# HfO2 (Pnma): in-plane stress against biaxial strain in the (001) plane

Search for the biaxial strain in the (001) plane that brings the in-plane stress of HfO2 (Pnma) to −5.397 GPa, within 1.000 GPa, using HSE06 calculations in the unnamed code. Possible settings for the runs: -2.4, -1.2, +1.2 and +2.4 % only.

First run at +2.4 %: 9.613 GPa. As the value is too high and more stretching needs more tensile stress, the search moves to −1.2 %. This gives −5.826 GPa. That meets the target of −5.397 GPa within tolerance. No further runs needed. An interpolation between the runs puts the exact value of −5.397 GPa at about −1.10 %.